For In2TeS (Fmmm), I searched for the strain along [001] under uniaxial stress that gives a transverse strain of -0.32 % within 0.04 %, using calculations with r2SCAN in VASP. My calculations are limited to the settings -1.6, -0.8, +0.8 and +1.6 %.

I began with a run at -0.8 %, which gave 0.19 %. The value so far was too high. Since a crystal that is stretched in one direction usually shrinks across it, I moved to +0.8 %, which gave -0.17 %.

I drew a straight line through my last two results, which crosses the target near +1.47 %. The nearest setting available was +1.6 %, giving -0.34 %. Because this result is within the tolerance of the target, I did not need any further runs.